Let's find a crystal among 12 crystals that contain iridium whose c-axis phonon-limited resistivity at 300 K is 63.1 μΩ cm, within 1.0 μΩ cm. We run the unnamed code with PBEsol on one candidate at a time.

From earlier calculations, we already know the Drude plasma energy of each candidate:

\begin{tabular}{lrr}
\hline
candidate & structure & Drude plasma energy (eV) \\
\hline
AlCuIrRu & P3m1 & 4.822 \\
CuAgIrRu & P4mm & 5.040 \\
LaIr2Si2 & I4/mmm & 4.013 \\
Al3NiPtIr & P4mm & 5.278 \\
Al3NiRhIr & P4mm & 4.798 \\
Ga4CuIr & I422 & 5.761 \\
NiIrGe & P4/nmm & 3.562 \\
IrRu & P-3m1 & 7.987 \\
TaCo2Ir & P4/mmm & 4.532 \\
CuPtIrRu & P4mm & 5.941 \\
IrRu5 & R32 & 7.979 \\
IrRu5 & P-6m2 & 8.202 \\
\hline
\end{tabular}

Earlier results give a useful rule for crystals that contain iridium: where the Drude plasma energy is higher, the c-axis phonon-limited resistivity at 300 K is mostly lower. We let this guide the choice.

The first candidate is Ga4CuIr, which gives 37.2 μΩ cm. As the result falls short of the target, NiIrGe, with a lower Drude plasma energy of 3.562 eV, is calculated next and gives 62.5 μΩ cm. That matches the target of 63.1 μΩ cm, and we can stop after two runs.